This search looks for a crystal with an electron affinity of 4.16 eV, within 0.03 eV, among 13 films that contain mercury. The electron affinity is calculated with PBE in VASP 6.6.1, one candidate at a time.

Each candidate has a band gap from earlier calculations. These values are collected in the following table.

<table>
<tr><th>candidate</th><th>crystal structure</th><th>film</th><th>band gap (eV)</th></tr>
<tr><td>ZnHg4Se5(11-20)</td><td>R3m</td><td>6.5 Å</td><td>0.8</td></tr>
<tr><td>Hg5Te3Se2(11-20)</td><td>R3m</td><td>9.2 Å</td><td>0.7</td></tr>
<tr><td>HgSnCO(11-20)</td><td>R3m</td><td>7.2 Å</td><td>0.7</td></tr>
<tr><td>CdHgTeS(11-20)</td><td>R3m</td><td>6.7 Å</td><td>1.0</td></tr>
<tr><td>Cd4HgTe5(100)</td><td>Imm2</td><td>9.4 Å</td><td>1.2</td></tr>
<tr><td>CdHgAsI(11-20)</td><td>R3m</td><td>6.9 Å</td><td>1.5</td></tr>
<tr><td>Cd4HgS5(11-20)</td><td>R3m</td><td>6.3 Å</td><td>1.5</td></tr>
<tr><td>ZnCdHgTe3(010)</td><td>Imm2</td><td>6.9 Å</td><td>1.1</td></tr>
<tr><td>HgSe(10-10)</td><td>P3_221</td><td>12.4 Å</td><td>1.3</td></tr>
<tr><td>ZnHgSe2(11-20)</td><td>R3m</td><td>8.5 Å</td><td>1.0</td></tr>
<tr><td>CdHgS2(11-20)</td><td>R3m</td><td>4.2 Å</td><td>1.6</td></tr>
<tr><td>MgHg4S5(11-20)</td><td>R3m</td><td>8.4 Å</td><td>1.0</td></tr>
<tr><td>MgHgS2(11-20)</td><td>R3m</td><td>4.1 Å</td><td>2.5</td></tr>
</table>

Earlier results for films that contain mercury show that those with a larger band gap mostly have a smaller electron affinity. This guides the choice of candidates.

1. The search begins with MgHgS2(11-20), which gives an electron affinity of 3.65 eV.
2. The target is higher than this result. The next choice is CdHgS2(11-20), whose band gap is smaller, at 1.6 eV. It gives 4.17 eV.

The target of 4.16 eV is met by this crystal. The search stops after two runs.